# Finding the biaxial strain in the (001) plane that gives Al2Ni (Immm) a chosen maximum zone-centre phonon frequency without LO shift

At what biaxial strain in the (001) plane does the maximum zone-centre phonon frequency without LO shift of Al2Ni (Immm) reach 435.7 cm⁻¹, to within 0.5 cm⁻¹? We answer this with calculations using PBE in GPAW. The set of available settings is limited to -2.4, -1.6, -0.8 and 0 %.

The first calculation is made at 0 % and gives 442.0 cm⁻¹.

At the extreme setting the value is too high. With no setting further out to try, the search has to continue on the opposite side, and −1.6 % is the next candidate. Its result is 435.5 cm⁻¹. That is within the tolerance, so the search finishes after two runs.